**Finding the shear strain between [110] and [001] that gives BaLiF3 (cubic perovskite) a target minimum direct gap**

At what shear strain between [110] and [001] does the minimum direct gap of BaLiF3 (cubic perovskite) come to 9.88 eV, within 0.01 eV? To find out, we ran G0W0@PBE calculations in VASP 6.6.1 at several settings. These calculations start from structures that had already been relaxed with PBEsol. Runs are only possible at the following settings: 0, +1.5, +3 and +4.5 %.

The first run, at +3 %, gives 9.79 eV. That is below the target. To see which way the value moves, we also ran at 0 % and obtained 9.88 eV. This lies within the tolerance of the target, so the search ends here, after two runs.